Which of 9 crystals of three elements has a reflectance at 589 nm of 22 %, within 1 %? The reflectance at 589 nm is calculated for one candidate at a time with r2SCAN+rVV10 in VASP.

For each candidate, the table lists the minimum direct gap obtained in earlier calculations.

| candidate | minimum direct gap (eV) |
|---|---|
| Lu2Ge2O5 (P-3m1) | 1.0 |
| Ga2PN (Amm2) | 0.2 |
| NaCdF3 (cubic perovskite) | 5.2 |
| SnPb5O8 (P-1) | 3.0 |
| PdGeTe3 (C2/m) | 0.3 |
| PdGeO3 (C2/m) | 1.1 |
| Al2PN (Amm2) | 0.7 |
| PdGeS3 (C2/m) | 1.7 |
| CaAg2S2 (P-3m1) | 1.2 |

Among crystals of three elements, a larger minimum direct gap has mostly gone together with a lower reflectance at 589 nm in earlier results. The search uses this as a guide.

Candidate 1 is PdGeO3, giving 17 %. Because the last result falls short of the target, PdGeTe3 is taken next for its smaller minimum direct gap of 0.3 eV. Its result is 48 %. Assuming a linear relation through the last two results, the target corresponds to a minimum direct gap of about 1.0 eV. The remaining candidate closest to this is Lu2Ge2O5, with a minimum direct gap of 1.0 eV, and it yields 22 %. This value satisfies the tolerance, and the search among the crystals stops with this one.